We look for the biaxial strain in the (0001) plane that gives SiGe3 (P3m1) a mean nearest-neighbour distance of 2.3984 Å, to within 0.0020 Å, using r2SCAN in VASP. The only settings we can calculate are -1.5, 0, +1.5 and +3 %.

At 0 % the calculation returns 2.4198 Å. The value so far is too high. Since stretching a crystal usually moves its atoms apart, the next run moves to -1.5 %, which gives 2.3996 Å. This is within the tolerance, so the search stops here.